To find which of 12 crystals of four elements reaches an effective electron mass of 0.59 mₑ within 0.03 mₑ, the candidates are calculated one by one with WC in GPAW. Prior to the calculations reported here, each structure was relaxed with PBE. For each candidate, the band gap is already known from earlier calculations and is given in the following table.

\begin{tabular}{lrr}
\hline
candidate & structure & band gap (eV) \\
\hline
Li2NbSbO6 & R-3 & 2.634 \\
Mg2SiGeO6 & R3 & 4.343 \\
Al2InSbAs2 & Cm & 0.515 \\
Sc2AlGaO6 & Cm & 3.584 \\
K2TaNbO6 & P4mm & 1.530 \\
CsKSnCl6 & F-43m & 2.496 \\
AlGaBP3 & C222\_1 & 1.121 \\
HfAl2GeO6 & P4/mmm & 1.977 \\
Ga2InAsP2 & I-4m2 & 0.452 \\
AlGaBAs3 & C222\_1 & 1.039 \\
VMn2BiO7 & Cm & 0.644 \\
In2TlSbS4 & I-42m & 0.611 \\
\hline
\end{tabular}

Earlier results for crystals of four elements show that those with a larger band gap mostly have a larger effective electron mass. This guides the choice among the candidates.

1. With K2TaNbO6 as the first candidate, the result is 0.41 mₑ.
2. Too low a result points to a larger band gap, and CsKSnCl6, at 2.496 eV, is calculated next, yielding 0.61 mₑ.

Here the tolerance is met, and this crystal is the one that was looked for.